At which biaxial strain in the (0001) plane does the strain normal to the plane of KScO2 (R-3m) come to -0.601 %, within 0.060 %? This was answered with PBE calculations in VASP 6.6.1. Runs were possible only at -1.6, -0.8, +0.8 and +1.6 %.

The first run, at -1.6 %, gave 0.610 %.

The last value came out too high. As a crystal that is stretched in a plane usually gets thinner across it, the appropriate side was clear, and +0.8 % produced -0.307 %.

A straight line through the two latest runs gave about +1.57 % for the target, so the next run was at +1.6 %, the closest available. It gave -0.613 %.

The tolerance was met at this point, and the search for -0.601 % was complete.